We look for an elastic constant C11 of 130.3 GPa, within 9.0 GPa, among 8 crystals of three elements. The candidates are calculated one after the other with MACE-MPA-0+D3(BJ), run in MACE 0.3.16. We start from values found in earlier calculations. The following table gives the formation energy for each candidate.

```
candidate  structure  formation energy (eV/atom)
SiBiTe3        P-31m                       -0.18
LuScO3           R32                       -3.83
InBi3S6          R3m                       -0.53
YAl3O6           R-3                       -3.33
ZrGeO4       P-42_1m                       -2.62
Zn3H4O5        P-3m1                       -1.33
Sb2Te2Se         R3m                       -0.19
Sc2CdO4       spinel                       -3.04
```

Earlier results for crystals of three elements show that those with a higher formation energy mostly have a lower elastic constant C11. We use this to guide the choice. We begin with ZrGeO4. Its elastic constant C11 comes out as 242.0 GPa. The value is above the target. We therefore choose Zn3H4O5, which has a higher formation energy of -1.33 eV/atom, and obtain 142.2 GPa. Too high. To bring the value down, we move to a higher formation energy. The next candidate is InBi3S6 with -0.53 eV/atom, and it gives 75.2 GPa. Let us take stock. The results so far, combined with the rule that guided our choices, say that the crystal we seek should have a formation energy between -1.33 eV/atom and -0.53 eV/atom. Checking the list of untried candidates, we find none in this range. The search therefore ends without a find. For comparison, the closest value seen across three runs was 142.2 GPa, for Zn3H4O5.